The aim is to find which of 11 crystals of two elements has a density of 6.796 g/cm³, within 0.300 g/cm³. The density is calculated for one candidate at a time with SevenNet-0 in SevenNet 0.13.0.

The mean atomic mass of each candidate is already known and is listed below.

| candidate | structure | mean atomic mass (u) |
|---|---|---|
| Hf3C2 | P6_3/mmc | 112 |
| Ir2P | antifluorite | 138 |
| Si5Ge7 | Cm | 54 |
| Y2In | P6_3/mmc | 98 |
| AlCu | CsCl type | 45 |
| SiC | wurtzite | 20 |
| CdTe | NiAs type | 120 |
| FeCo3 | P2/m | 58 |
| WAs2 | P6_222 | 111 |
| Tl2Au | I4/mcm | 202 |
| Ta2Se5 | Pmm2 | 108 |

For crystals of two elements, a higher mean atomic mass has in earlier results usually been accompanied by a higher density. The next candidate was selected accordingly. Starting with Tl2Au, the calculated value is 12.495 g/cm³. Since the result is too high, CdTe is chosen next for its lower mean atomic mass of 120 u. Its calculated value is 6.775 g/cm³. As the result lies within the tolerance, the search ended with this crystal.